## YSc2InN4 (I4/mmm): adjusting thickness of a film with (100) faces to reach a chosen band gap

This section searches for the thickness of a film with (100) faces that brings the band gap of YSc2InN4 (I4/mmm) to 0.99 eV, within 0.01 eV. All runs use RPBE in SIESTA. The calculations use crystal structures that we relax beforehand with PBEsol. Only the settings 4.6, 7, 9.3 and 11.6 Å are open to us for calculations.

We start at 11.6 Å and obtain 0.97 eV. I start at one end of the range, and the result falls short. This leaves settings on one side only. With 9.3 Å, the value becomes 0.99 eV. With 0.99 eV at 9.3 Å, the search reaches its target. It needs two runs.